Sought is a crystal among 9 crystals that contain nickel whose mean nearest-neighbour distance lies within 0.020 Å of 2.604 Å. Calculations use PBEsol in Quantum ESPRESSO, one candidate after another.

For all candidates, the mean atomic mass is given below:

```
candidate  structure  mean atomic mass (u)
NiCuSn2         P3m1                    90
Mn2FeNi3        Pmmm                    57
CoNiPd2        P-6m2                    83
LaGa2Ni         Cmmm                    84
Mn2Ni5Pt      P4/mmm                    75
NiCu          P4/mmm                    61
La2CrNiO6        R-3                    48
CoNiSiGe      Pmc2_1                    55
Sr2FeNiO6      Fm-3m                    39
```

To choose the next candidate, use the trend seen earlier for crystals that contain nickel: those with a higher mean atomic mass mostly have a larger mean nearest-neighbour distance. Candidate one, CoNiSiGe, has a mean nearest-neighbour distance of 2.281 Å. The result lies below the target, so CoNiPd2, whose mean atomic mass is higher at 83 u, is tried. It gives 2.585 Å. The search therefore ends here, after two runs, with the crystal that reaches 2.604 Å.